Calculations with PBEsol in VASP were used to find the pressure giving Ba3Ti2SnO9 (P4/mmm) a band gap of 1.85 eV, within 0.01 eV. The crystal structures had been relaxed with PBE beforehand. Only the settings 0, 4, 8 and 12 GPa were available for the runs.

The run at 0 GPa came first and gave 1.71 eV. With the first run already at the end of the available settings and its result too low, only one side was left to search. The run at 8 GPa followed and gave 1.80 eV. A linear estimate from the last two runs put the target at about 12.4 GPa. The run was made at 12 GPa, the nearest available, and gave 1.85 eV. The result fell within the tolerance, and no further runs were needed.

The table below records every run in the order in which it was carried out.

```
pressure (GPa)  band gap (eV)
0                        1.71
8                        1.80
12                       1.85
```